Finding a wanted maximum zone-centre phonon frequency without LO shift among crystals of space group R3m

Using SevenNet-l3i5 in SevenNet, I calculate the maximum zone-centre phonon frequency without LO shift of one candidate at a time until one of 14 crystals of space group R3m reaches 519 cm⁻¹, within 20 cm⁻¹.

I start from the bulk modulus of each candidate, known from earlier calculations:

| candidate | bulk modulus (GPa) |
|---|---|
| Al2Ga3AsP4 | 75.0 |
| TiNbSiC | 157.1 |
| GaHgSbTe | 31.4 |
| Li2Sn2C3 | 82.6 |
| HfCrCN | 235.2 |
| MgCd3Se2S2 | 47.9 |
| GaInAsN | 72.6 |
| TiWN | 236.4 |
| In5As2P3 | 53.3 |
| Zn3CdSe3S | 56.0 |
| Cu2PtRh | 194.8 |
| CoPtSeO | 87.8 |
| Zn5Te4S | 47.7 |
| Al2Ga3As4P | 63.3 |

For crystals of space group R3m, earlier results suggest that the maximum zone-centre phonon frequency without LO shift is mostly higher where the bulk modulus is higher. I let this guide the search.

I start with Cu2PtRh, whose maximum zone-centre phonon frequency without LO shift comes out as 242 cm⁻¹. The value falls short of the target, so I move to TiWN, whose bulk modulus of 236.4 GPa is higher. The calculation gives 510 cm⁻¹. So this is the crystal the search was after, and I stop here.